**Searching among crystals of space group P2 for a wanted minimum optical phonon frequency**

This section searches 12 crystals of space group P2 for one with a minimum optical phonon frequency of 121 cm⁻¹. A deviation of 3 cm⁻¹ is allowed. Each candidate is calculated separately with PET-OMat-S in UPET. Earlier calculations provide the bulk modulus of all candidates. These values are listed below.

```
candidate   bulk modulus (GPa)
TaNbVSi6                 175.7
Ti2Al5Pt                 120.1
Ti2Al5Ag                  95.6
Na6WSiO8                  56.8
ZrHf2MoO8                166.3
MgZnW2O8                 136.1
MgZnMo2O8                126.4
Co3Ir4Ru                 224.4
Zr2TiMoSi8               141.5
HfTi2MoO8                175.6
ZnCdW2O8                 121.2
NiAuSn6Bi2                48.2
```

We use a trend to guide the search. For crystals of space group P2, earlier results link a higher bulk modulus to a higher minimum optical phonon frequency in most cases. The first crystal to be calculated is MgZnW2O8. It gives 106 cm⁻¹. The last result is below the target. So I looked for a higher bulk modulus. ZrHf2MoO8 has a bulk modulus of 166.3 GPa and gives 107 cm⁻¹. The value lies below the target. A crystal with a higher bulk modulus is therefore next. This is TaNbVSi6, at 175.7 GPa. The result is 132 cm⁻¹. The value lies above the target. A crystal with a lower bulk modulus is therefore next. This is HfTi2MoO8, at 175.6 GPa. The result is 113 cm⁻¹. After four runs, no matching crystal was found. The search rule and the earlier results set the expected bulk modulus between 175.6 GPa and 175.7 GPa. However, no untried candidate has a bulk modulus in this interval. The nearest result belongs to HfTi2MoO8, with a value of 113 cm⁻¹.